To find the biaxial strain in the (0001) plane at which WMoS4 (P-6m2) has a mean nearest-neighbour distance of 2.3923 Å (within 0.0020 Å), calculations were run with PET-OMat-S+D3(BJ) using UPET. The data set contains runs for -3, -1.5, 0, +1.5 and +3 %, and for no other settings.

At +3 %, the first calculation gives 2.4234 Å. At this point the value is too high. The search continues on the side given by the fact that stretching a crystal usually moves its atoms apart, which leads to +1.5 % and a result of 2.4124 Å.

From a straight line through the last two points, the target lies at about −1.2 %. The run at −1.5 %, which is closest to that, gives 2.3933 Å. The run at −1.5 % gives 2.3933 Å, which meets the target of 2.3923 Å. In all, three runs were made.